Target formation energy for Ba3SrNb2O9 (P-3m1): a search over the share of Ba replaced by Ca

The aim here is to find the share of Ba replaced by Ca that gives Ba3SrNb2O9 (P-3m1) a formation energy of -3.1785 eV/atom within 0.0070 eV/atom. All calculations were done with r2SCAN in the unnamed plane-wave code. Only 0, 33.3, 66.7 and 100 % can be used as settings.

The first run, at 33.3 %, gives -3.1097 eV/atom.
This is above the target, and a single run does not show which way to go, so I made a second run at 66.7 %. It gives -3.0806 eV/atom.
That moved the result away from the target, so the next run was on the other side, at 0 %. It yields -3.1793 eV/atom.
The run at 0 % gives -3.1793 eV/atom, which meets the target of -3.1785 eV/atom.
By interpolation between the runs, the value of exactly -3.1785 eV/atom corresponds to roughly 0.4 %.